Which of 13 crystals of space group I4/mmm has a maximum zone-centre phonon frequency without LO shift of 847.65 cm⁻¹, within 20.00 cm⁻¹? We answer this by calculating the maximum zone-centre phonon frequency without LO shift of one candidate after another with MACE-MPA-0 in MACE 0.3.16. Earlier calculations give the volume per atom for every candidate, as listed in the following table.

```
candidate,volume per atom (Å³)
GaNi7P2,11.809
Cs2Rb2Br2O,41.503
MgSc2O4,11.060
Mg4Bi2O,20.298
Li2Nb2ZnO7,12.354
Hf2W3N5,11.138
La2CoO4,13.761
YAgPt2O4,13.515
ZrTa7C8,11.366
Sc2Al2As3N,18.027
Ba3Au2O6,17.566
Li2PbSb2O7,12.410
Cu3Pd,12.926
```

Among crystals of space group I4/mmm, a larger volume per atom mostly goes with a lower maximum zone-centre phonon frequency without LO shift, according to earlier results. The search uses this trend. Li2Nb2ZnO7 is calculated first and gives a maximum zone-centre phonon frequency without LO shift of 766.69 cm⁻¹. The value is too low. We therefore turn to MgSc2O4, whose volume per atom is smaller at 11.060 Å³, and obtain 861.26 cm⁻¹. It is the crystal that was looked for, and the search ends here.